### Tuning the volume per atom of Si13Ge (Cm) through the biaxial strain in the (001) plane

We look for the biaxial strain in the (001) plane that brings the volume per atom of Si13Ge (Cm) to 19.1 Å³ (tolerance 0.1 Å³), calculating with PBEsol in VASP. The choice is limited to -4.5, -3, -1.5 and 0 %. Settings in between can't be run.

We start at 0 % and get 20.2 Å³.

So far the result is too high. We know that stretching a crystal usually gives it more volume. That points to −1.5 %, which gives 19.8 Å³.

A linear estimate from the last two points puts the target near −4.1 %. We run the closest available setting, −4.5 %, and get 19.1 Å³.

That is within the tolerance, so the search stops here.